Finding the biaxial strain in the (11-20) plane that gives Nb2AlC (P6_3/mmc) a set strain normal to the plane

The task was to find the biaxial strain in the (11-20) plane that brought the strain normal to the plane of Nb2AlC (P6_3/mmc) to 1.550 %, within 0.100 %. Calculations were done with PBEsol in VASP. The search was limited to the settings for which runs were possible, namely -2, -1, +1 and +2 %.

At +1 %, the first result was −0.635 %. The value was too low. Since a crystal that is stretched in a plane usually gets thinner across it, the next run used −1 %, which gave 0.729 %. A straight line through the last two runs reached the target at about −2.2 %. The nearest available setting was −2 %, which gave 1.480 %. This was within the tolerance, and the search ended after three runs.